Calculations with HSE06 in VASP are used to search 11 crystals of three elements for one whose maximum atomic spin moment comes to 1.20 μB, allowing a deviation of 0.08 μB, with one candidate calculated at a time. Earlier calculations have already provided the mean nearest-neighbour distance for every candidate, and these values are collected below.

```
candidate	mean nearest-neighbour distance (Å)
Ca2NiN2 (I4/mmm)	2.03
MgVS2 (C2/m)	2.55
MnCdTe2 (P-4m2)	2.79
CoSnO3 (R-3)	2.04
MgVSe2 (C2/m)	2.69
MnBe3Se4 (P-43m)	2.30
SrCrO2 (P4/mmm)	2.16
Mn3BeSe4 (P-43m)	2.39
MgVO2 (C2/m)	2.09
Mn2AlCo (F-43m)	2.58
MnBeSe2 (P-4m2)	2.34
```

For crystals of three elements, earlier results indicate that a larger mean nearest-neighbour distance mostly comes with a larger maximum atomic spin moment. This relation is used to direct the search.

1. The first candidate is MgVS2, and its maximum atomic spin moment is calculated to be 2.60 μB.
2. With the value too high, the next choice is MnBe3Se4, which has a smaller mean nearest-neighbour distance of 2.30 Å and gives 4.44 μB.
3. This result for MnBe3Se4 departs from the expected trend and moves away from the target, a sign that other factors besides the mean nearest-neighbour distance play a part. The search is therefore continued. Because the value exceeds the target, Ca2NiN2 is tried next, since its mean nearest-neighbour distance of 2.03 Å is smaller. It returns 1.25 μB.

This crystal thus meets the target of 1.20 μB, which concludes the search.